This entry seeks, among 10 crystals of four elements, one with a density of states near the Fermi level of 0.102 states/eV per atom, within 0.020 states/eV per atom. The density of states near the Fermi level is calculated for one candidate at a time with HSE03 in the unnamed code. The table lists the volume per atom for each candidate, known from earlier calculations.

| candidate | structure | volume per atom (Å³) |
|---|---|---|
| Ga3InBSb5 | R3m | 27.966 |
| In2Au2PdSb | R3m | 22.747 |
| HfTa3CN3 | Pm-3m | 10.890 |
| Ti2Pd3MoGe3 | Amm2 | 15.319 |
| In2CuAu2Sb | R3m | 22.527 |
| Ga3InBAs5 | R3m | 22.202 |
| In2Au2SnSb | R3m | 24.951 |
| HfNb3CN3 | Pm-3m | 10.920 |
| Zr3HfCN3 | Pm-3m | 12.052 |
| Ti2TaPd3Ge3 | Amm2 | 15.541 |

In earlier results for crystals of four elements, crystals whose volume per atom is larger mostly had a lower density of states near the Fermi level. The search follows this rule within the family.

For HfTa3CN3, the first candidate, the calculation gives 0.394 states/eV per atom. Too high a value calls for a larger volume per atom. The candidate In2Au2PdSb, with 22.747 Å³, is calculated next and gives 0.374 states/eV per atom. With the result too high, Ga3InBSb5 is chosen for its larger volume per atom of 27.966 Å³. It returns 0.036 states/eV per atom. On a straight line through the previous two results, the target falls at a volume per atom of about 26.947 Å³. Next is In2Au2SnSb (24.951 Å³), giving 0.333 states/eV per atom. Results so far, together with the search rule, put the volume per atom of the sought crystal between 24.951 Å³ and 27.966 Å³. Among the untried candidates, none lies in this range, so the search stops here after four runs. The closest value, 0.036 states/eV per atom, was that of Ga3InBSb5.